**Searching crystals that contain selenium for a target minimum direct gap**

Among 14 crystals that contain selenium, we are looking for a minimum direct gap of 0.52 eV, within 0.08 eV, calculating one candidate after another with PBEsol in GPAW 26.7.0. For the geometry, we relied on structures relaxed earlier with PBE. The mean atomic mass is already known for every candidate and is listed below.

| candidate | structure | mean atomic mass (u) |
|---|---|---|
| SnPb2Te2Se | Imm2 | 144.5 |
| Zn2SeS | Pmc2_1 | 60.4 |
| Zn8Te3Se2S3 | Pm | 72.5 |
| Mg2Cd2TeSe3 | Pmm2 | 79.7 |
| Hg2PbSeS2 | P3m1 | 125.2 |
| MgSe | rock salt | 51.6 |
| K8Te3Se | Pm-3m | 64.5 |
| Pb3TeSeS | P3m1 | 143.4 |
| Zr2HfTiSe8 | I-42m | 86.7 |
| Mg5ZnSe6 | R3 | 55.1 |
| Sc2Sb2Te5Se | Pm | 105.0 |
| Mg2ZnCdSe4 | Pm | 67.8 |
| SrAgSeF | P4/nmm | 73.4 |
| MgPb2Te2Se | P-3m1 | 128.8 |

For crystals that contain selenium, past results suggest that a smaller minimum direct gap usually comes with a higher mean atomic mass. We pick candidates with that in mind.

Our first calculation, for MgPb2Te2Se, gives 0.66 eV. That is too high, so we moved to a crystal with a higher mean atomic mass: Pb3TeSeS, at 143.4 u. It gives 0.47 eV. With that, we have found the crystal we wanted, and no further candidates need checking.